The task is to find which of 12 crystals that contain lithium has a mean nearest-neighbour distance of 2.55 Å, within 0.03 Å. We calculate the mean nearest-neighbour distance for one candidate at a time with PET-OMAD-S in UPET. We already know the mean atomic mass of all candidates. Here it is:

```
candidate   structure  mean atomic mass (u)
Li6SeC          P-6m2                 16.58
Na3LiH4         Pm-3m                  9.99
CsRbLi4Cl6       C2/m                 38.24
Li4BrCl3         Cmmm                 26.75
SrLi4TeC          R3m                 36.43
LiMgRhSn        F-43m                 63.22
LiGa2As2         Cmmm                 59.25
Li8ZrO6           R-3                 16.18
Li8Se3S         Pm-3m                 27.04
LiPd2Sn       Heusler                 84.62
Li3PO4           Pnma                 14.47
Na3LiO2         Pn-3m                 17.98
```

The choice is guided by what earlier results show for crystals that contain lithium: where the mean atomic mass is higher, the mean nearest-neighbour distance is mostly larger as well. Our first candidate, Na3LiO2, gives a mean nearest-neighbour distance of 2.33 Å. We are below the target. The next crystal, CsRbLi4Cl6, has a higher mean atomic mass (38.24 u) and gives 2.55 Å. That matches the target within the tolerance, and the search ends with this crystal.